# Searching crystals of space group P-6 that contain nitrogen for a given formation energy

Target: a formation energy of −1.418 eV/atom, give or take 0.040 eV/atom. Candidates: 8 crystals of space group P-6 that contain nitrogen. Method: PBEsol in CP2K, one crystal per run. From earlier calculations, the mean nearest-neighbour distance of each candidate is already known:

| candidate | mean nearest-neighbour distance (Å) |
|---|---|
| TaNbN2 | 2.091 |
| HfCrN2 | 1.962 |
| NbV2N3 | 1.955 |
| NbMo2N3 | 2.035 |
| Zr2NbN3 | 2.181 |
| ZrTaN2 | 2.152 |
| Ge3Sn3N8 | 1.916 |
| TaRuN2 | 2.032 |

The choice is guided by earlier results for crystals of space group P-6 that contain nitrogen, in which a larger mean nearest-neighbour distance mostly meant a lower formation energy. Starting with Zr2NbN3, we get a formation energy of −1.519 eV/atom. Since that is too low, we pick a crystal with a smaller mean nearest-neighbour distance, namely ZrTaN2 at 2.152 Å. It gives −1.581 eV/atom. ZrTaN2 moves us away from the target instead of toward it. The mean nearest-neighbour distance alone does not settle it. We go on searching. Since that is too low, we pick a crystal with a smaller mean nearest-neighbour distance, namely TaNbN2 at 2.091 Å. It gives −1.445 eV/atom. That settles it. This crystal is the one looked for.